Among 13 crystals that contain tantalum, we want one with a mean nearest-neighbour distance of 2.50 Å, accepting a deviation of up to 0.03 Å. The candidates are run one by one with SCAN in VASP.

For each candidate we already know the mean atomic mass, as shown below.

```json
[
  {"candidate": "TaP", "structure": "P-62m", "mean atomic mass (u)": 105.96},
  {"candidate": "CsLaTa2O6", "structure": "Fm-3m", "mean atomic mass (u)": 72.97},
  {"candidate": "La2YTaO7", "structure": "Cmmm", "mean atomic mass (u)": 59.97},
  {"candidate": "TaNbN2", "structure": "Pmm2", "mean atomic mass (u)": 75.47},
  {"candidate": "Ca2ScTaO6", "structure": "Pmm2", "mean atomic mass (u)": 40.21},
  {"candidate": "TaW", "structure": "Cmmm", "mean atomic mass (u)": 182.39},
  {"candidate": "Ca2TaBiO6", "structure": "C2/m", "mean atomic mass (u)": 56.61},
  {"candidate": "LuYTa2O8", "structure": "P2", "mean atomic mass (u)": 62.81},
  {"candidate": "Ta3C2", "structure": "R3m", "mean atomic mass (u)": 113.37},
  {"candidate": "TaN", "structure": "P-62m", "mean atomic mass (u)": 97.48},
  {"candidate": "TaCo6W", "structure": "P-6m2", "mean atomic mass (u)": 89.80},
  {"candidate": "TaAs", "structure": "P-62m", "mean atomic mass (u)": 127.94},
  {"candidate": "TaPd", "structure": "R-3m", "mean atomic mass (u)": 143.69}
]
```

A useful guide comes from earlier results for crystals that contain tantalum: where the mean atomic mass is higher, the mean nearest-neighbour distance is mostly larger as well. A first run for Ta3C2 yields 2.16 Å. Since the value is too low, we picked TaPd, which has a higher mean atomic mass of 143.69 u. The result is 2.83 Å. The last two results define a straight line that reaches the target at a mean atomic mass of about 128.76 u. Among those left, TaAs is closest (127.94 u), and its result is 2.51 Å. That matches the target of 2.50 Å within the tolerance, and the search ends after three runs.